For ZrO2 (P4_2/nmc), which pressure brings the basal-plane thermal expansion coefficient at 300 K to 7.80 ×10⁻⁶/K? We accept a result within 0.20 ×10⁻⁶/K. Calculations are done with PBEsol, using VASP. The available settings are 0, 5, 10, 15 and 20 GPa. No other values can be run.

At 0 GPa, the first run gives 8.94 ×10⁻⁶/K.

The first run used the setting at one end of the range, and its value came out too high. Only settings on one side remain, so 5 GPa is next. It gives 7.75 ×10⁻⁶/K.

That is close enough to 7.80 ×10⁻⁶/K. We stop here.